A crystal with a band gap of 5.21 eV, within 0.20 eV, was sought among 12 crystals of four elements. The band gap was calculated for one candidate after another with HSE06@PBE in GPAW. Structural relaxation had been carried out beforehand with PBE.

Known values of the mean atomic mass for all candidates are listed below.

| candidate | structure | mean atomic mass (u) |
|---|---|---|
| AlGa3InN5 | Cm | 42.1 |
| Zn3Hg3Pb2S8 | P3m1 | 91.8 |
| Y2ZrHfO7 | Imma | 50.9 |
| KLaZr2O6 | Pmma | 45.6 |
| CaCdAsI | Pmm2 | 88.6 |
| Na2LaLuS4 | C2/m | 61.0 |
| NaGaSi2O6 | C2/c | 24.5 |
| CsRbMg2I6 | P-6m2 | 102.8 |
| AlAgTeSe | Cc | 85.4 |
| ZnPb2Se2S | Cm | 111.6 |
| Bi2Sb2Te3Se3 | Cm | 128.1 |
| Ga2B2PN3 | Cm | 29.3 |

Earlier results for crystals of four elements show that those with a higher mean atomic mass mostly have a smaller band gap, and this was used to guide the choice of candidates.

The search was started with Bi2Sb2Te3Se3, which gave 1.09 eV. To bring the result up, KLaZr2O6 was taken next, as its mean atomic mass of 45.6 u is lower. It gave 5.27 eV. This agrees with the target of 5.21 eV within the tolerance, and the search was concluded with this crystal. In total, two runs were made.